This brief records a search among 12 crystals that contain sulfur for a band gap of 3.3 eV (tolerance 0.1 eV). Each candidate is calculated in turn with VASP at the G0W0@PBE level. Prior to these calculations, all structures were relaxed using PBEsol.

The candidates and their mean atomic mass, which is already known, are given below.

| candidate | mean atomic mass (u) |
|---|---|
| Li8SO3 (Pm-3m) | 11 |
| MgHgS2 (P3m1) | 72 |
| Cd2SeS (P-4m2) | 84 |
| MgCdHgS3 (P3m1) | 72 |
| ZrHfS4 (P-4m2) | 66 |
| ZnHgS2 (P-4m2) | 83 |
| MgBeHgS3 (P3m1) | 55 |
| MgZnCdS3 (P3m1) | 50 |
| LiAgS (half-Heusler) | 49 |
| Mg2SeS (R-3m) | 40 |
| ZrHfSe2S2 (C2) | 82 |
| Ga2CS (R3m) | 46 |

Previous calculations on crystals that contain sulfur show that a smaller band gap is mostly found together with a higher mean atomic mass. The next candidate is chosen with this in mind.

The first candidate is Cd2SeS, with a band gap of 1.4 eV. The last value being too low, MgZnCdS3 follows, with a lower mean atomic mass of 50 u. It returns 2.8 eV. From the last two results, a straight line indicates a mean atomic mass of roughly 38 u. Mg2SeS, whose mean atomic mass of 40 u is nearest among those left, gives 3.3 eV. This candidate satisfies the target within the tolerance, which completes the search after three runs.